### The volume per atom of Al2SeS (P3m1) as a function of biaxial strain in the (0001) plane: search for the target value

For Al2SeS (P3m1), the biaxial strain in the (0001) plane giving a volume per atom of 23.955 Å³ within 0.070 Å³ is located with PBE+D3(BJ) calculations in VASP 6.6.1. The settings available for runs are limited to 0, +1.5, +3 and +4.5 %.

At +1.5 %, a value of 23.441 Å³ is obtained.

It is known that stretching a crystal usually gives it more volume. With the current value too low, +4.5 % was therefore chosen next, and 24.389 Å³ was obtained.

From a straight line through the last two results, the target is expected at about +3.1 %. The run at +3 %, the nearest possible, gives 23.928 Å³.

Since the target is reached within the tolerance, the search is complete.